## Search among crystals that contain cobalt for a set mean nearest-neighbour distance

Target: a mean nearest-neighbour distance of 2.305 Å, within 0.010 Å, for one of 12 crystals that contain cobalt. Calculations are done one at a time with r2SCAN in VASP.

Known mean atomic masses of the candidates:

```
candidate     structure  mean atomic mass (u)
CoRh          CsCl type                 80.92
CoNi2Si6           Immm                 38.31
AlFe2Co4Ge       P4/nmm                 55.88
CoPdGe           P4/nmm                 79.33
CoIrSi4            R-3m                 60.58
CoNiSiGe           Pmm2                 54.59
CaCr4CoO8         F-43m                 31.07
TiCo2RuSi8         Pmmm                 40.96
AlCo4Si3Ge4       I-42m                 53.12
CoPtW2             Pmm2                155.42
CoCuMo2            P3m1                 78.59
Co3Ni5Si2Ge2       P3m1                 55.97
```

For crystals that contain cobalt, earlier results link a higher mean atomic mass with a larger mean nearest-neighbour distance in most cases. Candidates are picked with this in mind.

First candidate: AlFe2Co4Ge, with a mean nearest-neighbour distance of 2.448 Å. The result is above target. Next comes CaCr4CoO8, whose mean atomic mass is lower at 31.07 u, and it gives 2.000 Å. Drawing a straight line through the two latest points gives a mean atomic mass of roughly 47.96 u. AlCo4Si3Ge4, with 53.12 u, is nearest and yields 2.341 Å. Since the value is too high, a crystal with a lower mean atomic mass is chosen next. This is TiCo2RuSi8, with 40.96 u, and it gives 2.348 Å. For TiCo2RuSi8 the value went the wrong way. The mean atomic mass alone does not decide the outcome. To bring the value down, CoNi2Si6 is chosen (mean atomic mass 38.31 u, lower). Result: 2.300 Å. This crystal fits the target, and the search ends after five runs.